Among 10 films with (010) faces that contain oxygen, we look for one whose ionisation energy comes to 5.02 eV, with a tolerance of 0.10 eV. We compute the ionisation energy candidate by candidate, using PBEsol in GPAW 26.7.0.

Earlier calculations give the band gap of each candidate, as listed below.

| candidate | crystal structure | film | band gap (eV) |
|---|---|---|---|
| MgSnO2(010) | P2_1/m | 3.5 Å | 1.8 |
| ZrO2(010) | Pnma | 6.0 Å | 4.9 |
| MgZnO2(010) | C2/m | 6.0 Å | 1.0 |
| MgZn3O4(010) | Cm | 4.9 Å | 1.9 |
| La2MgTiO6(010) | P2_1/c | 8.4 Å | 3.0 |
| TaVCdO6(010) | Cm | 3.7 Å | 2.6 |
| Mg2CdO3(010) | Immm | 6.7 Å | 1.9 |
| Zn2CdO3(010) | Imm2 | 5.0 Å | 1.2 |
| CaCdS2O8(010) | Amm2 | 6.9 Å | 3.9 |
| SiO2(010) | Pna2_1 | 14.1 Å | 3.9 |

Earlier results show a trend for films with (010) faces that contain oxygen. When their band gap is larger, their ionisation energy is mostly higher as well, so I let this guide the choice.

We start with ZrO2(010), whose ionisation energy comes out at 7.41 eV.

Since the last value is too high, the next candidate is TaVCdO6(010), with a smaller band gap of 2.6 eV. We obtain 7.51 eV.

Against the rule of thumb, TaVCdO6(010) takes us further from the target. The band gap alone does not decide the outcome, and we go on. With the result above the target, we turn to a smaller band gap. The candidate MgZnO2(010) has a band gap of 1.0 eV and gives 4.95 eV.

The search stops here, after three runs, because this crystal meets the target closely enough.